This search concerns CuScO2 (P6_3/mmc): which biaxial strain in the (0001) plane brings its maximum zone-centre phonon frequency without LO shift to 712.54 cm⁻¹, within 0.40 cm⁻¹? Each run is a calculation with PBE in Quantum ESPRESSO. The available settings are limited to -1.6, -0.8, 0, +0.8 and +1.6 %, and no runs can be made at other values.

Starting at 0 %, the result is 709.98 cm⁻¹. The value is too low, but a single run does not indicate the direction. A second run at +1.6 % gives 706.24 cm⁻¹. The last two runs, joined by a straight line, point to about -1.10 %. At -0.8 %, the nearest setting available, the result is 712.41 cm⁻¹. This value meets the tolerance, and no further runs are needed.